Among 10 crystals that contain phosphorus, I'm looking for one whose electronic permittivity comes to 7.31, within 0.10. Method: r2SCAN in the unnamed code, one candidate per run. These runs start from structures that PBEsol had already relaxed.

From earlier calculations, the band gap of each candidate is already known:

```json
[
  {"candidate": "B2PN", "structure": "Cm", "band gap (eV)": 2.153},
  {"candidate": "AlGaAsP", "structure": "R3m", "band gap (eV)": 1.691},
  {"candidate": "AlP", "structure": "wurtzite", "band gap (eV)": 2.294},
  {"candidate": "Ga6AsP5", "structure": "P3m1", "band gap (eV)": 1.671},
  {"candidate": "B6P5N", "structure": "P31m", "band gap (eV)": 0.983},
  {"candidate": "MgGePN", "structure": "P3m1", "band gap (eV)": 1.671},
  {"candidate": "B3P2N", "structure": "Cmc2_1", "band gap (eV)": 1.890},
  {"candidate": "Mg3SiGe2P3N3", "structure": "P31m", "band gap (eV)": 1.792},
  {"candidate": "Ga2AsP", "structure": "R3m", "band gap (eV)": 1.483},
  {"candidate": "Mg3Si2GeP3N3", "structure": "P31m", "band gap (eV)": 1.972}
]
```

For crystals that contain phosphorus, previous results show the electronic permittivity is mostly lower where the band gap is larger. We use this to pick the next candidate.

1. Ga6AsP5 goes first and comes out at 9.63.
2. Too high. Going to a larger band gap, I picked AlP (2.294 eV), which gives 7.38.

This crystal fits the target of 7.31. The search ends here.